Find the share of Sc replaced by Ga for which the volume per atom of Sc2O3 (R-3c) equals 11.22 Å³, within 0.09 Å³. The calculations use PBE and run in the unnamed plane-wave code. A calculation is possible at 0, 37.5, 50, 75 and 100 %, but at no other setting.

Start with 50 %. The calculation returns 10.96 Å³.

This is too low. One run does not show which way to go. So a second run is made at 75 %. It gives 10.53 Å³.

The last two runs define a straight line. On it, the target lies at roughly 35 %. The closest setting we can use is 37.5 %, which gives 11.20 Å³.

This value is close enough to the target of 11.22 Å³. The search stops here.